**Search over strain along [0001] under uniaxial stress for a target mean nearest-neighbour distance of W3Mo5N8 (P-6m2)**

This search looks for the strain along [0001] under uniaxial stress at which W3Mo5N8 (P-6m2) reaches a mean nearest-neighbour distance of 2.155 Å, within 0.001 Å. I ran the calculations with PET-OMAD-S in UPET 0.3.1. Calculations can be carried out at -0.75, 0, +0.75 and +1.5 % and at no other setting.

I started at +0.75 % and obtained 2.151 Å. So far the result is too low. It is known that stretching a crystal usually moves its atoms apart. On that basis I continued with +1.5 %, which gave 2.155 Å. The result lies within the tolerance of the target, so no further runs are needed.